This entry follows a search through 11 boron interstitials for a defect formation energy of 1.052 eV, within 0.100 eV. Each candidate is calculated in turn with PET-OMAD-S, using UPET. From earlier calculations, the candidates have the following values of maximum shift of a host atom:

| candidate | crystal structure | defect | max. shift of a host atom (Å) |
|---|---|---|---|
| ZrN | rock salt | B interstitial, cell of 33 atoms | 1.482 |
| TiAu | P4/nmm | B interstitial, cell of 33 atoms | 0.398 |
| ZrTiN2 | P4/mmm | B interstitial, cell of 33 atoms | 0.556 |
| AlRu | CsCl type | B interstitial, cell of 33 atoms | 0.475 |
| HfTi2N3 | P-3m1 | B interstitial, cell of 25 atoms | 0.432 |
| ZrH2 | I4/mmm | B interstitial, cell of 25 atoms | 0.085 |
| MgIn3Pt2 | R3m | B interstitial, cell of 25 atoms | 0.583 |
| Al12Mo | Im-3 | B interstitial, cell of 27 atoms | 0.188 |
| SiB3 | Imma | B interstitial, cell of 33 atoms | 1.308 |
| Hf5CN4 | R-3m | B interstitial, cell of 31 atoms | 1.433 |
| TaSiAs | P4/nmm | B interstitial, +1% biaxial strain in the (001) plane, cell of 25 atoms | 0.306 |

In earlier results for boron interstitials, the ones with a larger maximum shift of a host atom have mostly had a higher defect formation energy too. We use this to pick the next candidate.

The search begins with the B interstitial in ZrTiN2, at 4.093 eV.

That is too high, so next comes a crystal with a smaller maximum shift of a host atom: the B interstitial in ZrH2, at 0.085 Å. It gives 1.119 eV.

This is the crystal the search was after, found after two runs.